Using PBEsol in SIESTA, we search for the share of Te replaced by S at which the band gap of Cd4TeSe3 (Cm) lies within 0.006 eV of 0.746 eV. Runs are available only at 0, 33.3, 66.7 and 100 %, and no intermediate settings may be used.

We begin at 66.7 % and obtain 0.728 eV. We are below the target and do not yet know the direction to move in, so we calculate at 100 % as well and get 0.743 eV. Since this is close enough to the target of 0.746 eV, no further runs are needed.